We look for the share of Zn replaced by Cd at which Zn5Te2Se2S (Cm) has a longitudinal speed of sound of 4.07 km/s, within 0.03 km/s, using PET-OMat-S calculations in UPET 0.3.1. Calculations are available only at the following settings: 0, 20, 60, 80 and 100 %.

A first calculation at 60 % yields 3.61 km/s.

Since the result is too low and one run cannot tell the direction, a second run follows at 100 %. It gives 3.39 km/s.

Since the last step led away from the target, we turn to 20 % and obtain 3.91 km/s.

The last step went the right way but not far enough, so 0 % comes next. It gives 4.08 km/s.

The search is complete, since the result now meets the target of 4.07 km/s within the tolerance. It used four runs.

An interpolation between the runs gives about 1.2 % for exactly 4.07 km/s.